Which of 15 crystals with the rock-salt structure has a density of 5.49 g/cm³, within 0.40 g/cm³? To answer this, the density was calculated one candidate at a time using PBE+SOC in VASP. The table below lists the known mean atomic mass of all the candidates.

| candidate | mean atomic mass (u) |
|---|---|
| CdSe | 95.69 |
| AgBr | 93.89 |
| MoSb | 108.86 |
| MnSi | 41.51 |
| KBr | 59.50 |
| HfC | 95.25 |
| BaS | 84.70 |
| TaN | 97.48 |
| CsI | 129.91 |
| AgCl | 71.66 |
| RbH | 43.24 |
| CdTe | 120.00 |
| NiSb | 90.23 |
| RbCl | 60.46 |
| PbSe | 143.09 |

Previous results for crystals with the rock-salt structure reveal a tendency for a higher mean atomic mass to accompany a higher density, and the candidates were chosen with this in mind.

The first calculation was done for RbH, and the result is 2.60 g/cm³.

The value is below the target, so the search moves to a candidate with a higher mean atomic mass. This is AgCl, whose mean atomic mass is 71.66 u, and it gives 5.41 g/cm³.

This meets the target of 5.49 g/cm³ within the tolerance, so the search ends with this crystal after two runs.